## Finding the pressure that gives ZrO2 (fluorite) its target minimum optical phonon frequency

At which pressure does the minimum optical phonon frequency of ZrO2 (fluorite) come to 239 cm⁻¹, within 1 cm⁻¹? We answer this with PET-OMat-S runs in UPET. The setup allows runs at 0, 1.5, 3 and 6 GPa and at no other settings.

We begin with 0 GPa, which yields 224 cm⁻¹. Since the first run already uses an extreme setting and its value is too low, the search can only move one way. 1.5 GPa is next and gives 232 cm⁻¹. A straight line through the last two runs reaches the target at about 2.8 GPa. The nearest available setting is 3 GPa, and it gives 239 cm⁻¹. This is within the tolerance, so the search stops here.

Below, every run from this note appears in the order of execution.

| pressure (GPa) | min. optical phonon at Γ (cm⁻¹) |
|---|---|
| 0 | 224 |
| 1.5 | 232 |
| 3 | 239 |